Which pressure brings Lu2YScO6 (R32) to the set density

The question is at which pressure the density of Lu2YScO6 (R32) comes to 7.42 g/cm³, within 0.03 g/cm³. It is settled by PBEsol calculations run in VASP 6.6.1. The settings open to us are limited to 0, 3, 6 and 12 GPa.

Starting at 0 GPa: 7.29 g/cm³. Next run: 3 GPa, chosen because the value is too low and pressure raises the density. It gives 7.44 g/cm³. The search ends with this run, as the result lies within the tolerance.